**Tuning the mean nearest-neighbour distance of Mg2ZnO3 (Pmmm) by pressure**

The aim is to find the pressure at which the mean nearest-neighbour distance of Mg2ZnO3 (Pmmm) reaches 2.1052 Å, within 0.0010 Å. This is determined by calculations with vdW-DF-C09 in SIESTA. Results may be obtained at 0, 1.5, 3, 4.5 and 6 GPa, but not at intermediate or other settings.

Starting at 0 GPa, the calculation gives 2.1176 Å.

At this stage the result was too high. It is known that pressure usually brings the atoms closer together. Accordingly, the search moved to 3 GPa, where the calculated value was 2.1052 Å.

This satisfies the tolerance. In total the search comprised two runs.